### Finding the share of Sb replaced by P that gives InSb (I-4m2) the wanted lattice parameter a

Calculations with CP2K 2026.2 at the PBE level are employed to determine the share of Sb replaced by P at which the lattice parameter a of InSb (I-4m2) equals 4.3266 Å within 0.0300 Å. Calculations are available only at 0, 33.3, 66.7 and 100 %, so the answer has to be drawn from these settings.

The first run, at 33.3 %, gives 4.5799 Å. The result exceeds the target, but one run alone does not reveal which way to move, so a further calculation at 0 % follows and gives 4.7590 Å. On a linear estimate the target lies at about 80 %, and at 66.7 %, the nearest setting available, one obtains 4.4122 Å. Since the change so far is in the right sense but too small, the calculation is repeated further along at 100 % and yields 4.2470 Å. Although the neighbouring settings 66.7 % and 100 % bracket the target of 4.3266 Å, neither result lies within the tolerance, so no setting meets the requirement. Of the two, 100 % comes closest with 4.2470 Å, and linear interpolation places the target at about 84 %.